The problem is to find which of 17 crystals that contain boron has a band gap of 2.09 eV, within 0.20 eV. The band gap is calculated with SCAN in GPAW, for one candidate at a time. The geometries were not optimized anew: they had been relaxed beforehand with PBEsol. We have at our disposal the mean atomic mass of each candidate, listed in the table below.

```
candidate          mean atomic mass (u)
InBP2 (P-4m2)                      46.9
Hf3CoRu2B3 (Amm2)                  92.1
Al2BSb3 (P3m1)                     71.7
Al2BAs3 (P3m1)                     48.3
Al3BP4 (P-43m)                     27.0
Al2BAs2P (P3m1)                    40.9
Al2BSbAs2 (P3m1)                   56.1
GaIn2BN4 (P3m1)                    45.8
AlB3P4 (P-43m)                     22.9
BC2N (Pmm2)                        12.2
AlBN2 (P3m1)                       16.5
LuNi2B2C (I4/mmm)                  54.3
InBSbAs (Pmm2)                     80.6
Al2GaB3N6 (P31m)                   20.0
HgSiB2C (Pmn2_1)                   52.5
InB3P4 (I-42m)                     33.9
ZnHgSi2B4C2 (Pm)                   38.9
```

Earlier results for crystals that contain boron show that those with a higher mean atomic mass mostly have a smaller band gap. This guides the choice of the next candidate.

For Hf3CoRu2B3, the first candidate, the band gap is found to be 0.00 eV. The value lies below the target, which points to a crystal with a lower mean atomic mass. For Al2BSbAs2, with 56.1 u, the result is 0.00 eV. Since the value is too low, the next candidate should have a lower mean atomic mass. We choose AlB3P4 (22.9 u), which gives 1.21 eV. The result falls short of the target. We therefore turn to BC2N, whose mean atomic mass is lower at 12.2 u, and obtain 2.06 eV. With 2.06 eV, BC2N meets the target of 2.09 eV. The search required four runs.